The aim was a density of 9.57 g/cm³ for Hf2WSiC4 (P3m1), within 0.01 g/cm³, by varying the pressure. Calculations used PBEsol in VASP 6.6.1. Only 0, 2, 4 and 6 GPa are available as settings for the runs.

At 0 GPa, the result is 9.47 g/cm³. It is known that pressure raises the density. The result so far was too low, so the next setting was 2 GPa. This gave 9.57 g/cm³. This is within the tolerance, and the search ends.